The goal is a lattice parameter a of 10.646 Å for W3MoO12 (Cm), within 0.008 Å. We look for the pressure that gives it. The runs use r2SCAN in VASP 6.6.1. Nothing between the listed points is computed. The available settings are 0, 2.5, 5 and 10 GPa.

First try: 0 GPa. That gives 10.727 Å.
Right now we are too high. From physics, pressure usually shortens the lattice parameters. So the next run should use 2.5 GPa. That run gives 10.681 Å.
Draw a straight line through the last two runs. It hits the target at about 4.4 GPa. The nearest setting we can use is 5 GPa, and it gives 10.641 Å.
That is close enough to the target. The search took three runs.